Screening of crystals with the antifluorite structure by minimum direct gap

The question addressed was which of 10 crystals with the antifluorite structure would have a minimum direct gap of 1.62 eV with a tolerance of 0.10 eV. Calculations with rSCAN in GPAW 26.7.0 were performed on one candidate at a time. The candidates are listed below together with their mean atomic mass, which was known in advance.

```
candidate,mean atomic mass (u)
Mg2Ge,40.4
Li2Te,47.2
Rb2Te,99.5
Na2O,20.7
K2Pt,91.1
Rb2S,67.7
Na2Te,57.9
Li2Se,31.0
Na2Se,41.7
Li2S,15.3
```

For crystals with the antifluorite structure, previous results indicated that the mean atomic mass and the minimum direct gap mostly moved in opposite directions, those with a higher mean atomic mass having a smaller minimum direct gap. This informed the selection. Starting with Na2Te, the calculation gave 2.55 eV. Being too high, the result led to the choice of K2Pt, a crystal with a higher mean atomic mass of 91.1 u, which yielded 1.59 eV. The value agreed with the target of 1.62 eV, so this crystal was taken as the one sought.